### Search for the biaxial strain in its plane that gives MnPTe3 (single layer) a target density of states near the Fermi level

At which biaxial strain in its plane does MnPTe3 (single layer) have a density of states near the Fermi level of 0.705 states/eV per atom? A deviation of up to 0.004 states/eV per atom is accepted. The search uses PBEsol calculations run in VASP. The calculations used structures relaxed earlier with LDA. Runs are possible only at the following settings: -3, -1.5, 0, +1.5 and +3 %.

The first run is made at 0 %. It gives 0.729 states/eV per atom.
This is above the target. A second point is needed to see the trend. It is taken at +3 % and gives 0.802 states/eV per atom.
A straight line through the last two runs reaches the target at about -1.0 %. The nearest available setting is -1.5 %. It gives 0.714 states/eV per atom.
The direction was right. The step was too short. A run at -3 % follows and gives 0.695 states/eV per atom.
The settings -3 % and -1.5 % are neighbours in the range. The target of 0.705 states/eV per atom lies between their results. Neither result is within the tolerance. The closer one is -1.5 %, with 0.714 states/eV per atom. A straight line between the two results reaches the target at about -2.2 %.